## Finding the right density among crystals that contain tungsten

We have 13 crystals that contain tungsten to choose from. We want one with a density of 12.7 g/cm³, give or take 0.3 g/cm³. Each candidate is calculated in turn with PET-OMAD-S in UPET 0.3.1.

The mean atomic mass is already known for every candidate. Here it is:

```
candidate	structure	mean atomic mass (u)
TaNbWC3	P3m1	82.29
HfTiW2O8	Pmma	60.17
ZrTi2WN2	Amm2	66.47
TaNbW2O8	Cmm2	64.13
WMo2	Cmcm	125.25
TaWGe2	R-3m	127.51
WMoSi4	Pmmn	65.36
W3MoO12	I4mm	52.47
WMo	Ama2	139.90
W2N	I4_1/amd	127.23
NbWMo2	Heusler	117.16
Ta3VW2N6	Pmm2	87.13
MgWH2O5	P-1	32.24
```

Earlier results for crystals that contain tungsten show that those with a higher mean atomic mass mostly have a higher density. We use this to guide the choice.

Our first calculation is for HfTiW2O8. It gives 8.8 g/cm³. This is too low, so we go to a crystal with a higher mean atomic mass. That is Ta3VW2N6, with 87.13 u. Its result is 14.3 g/cm³. The linear estimate from the last two results is a mean atomic mass of about 79.29 u. TaNbWC3, at 82.29 u, is the nearest one left. Its result is 12.7 g/cm³. It meets the target within the tolerance. We have found our crystal.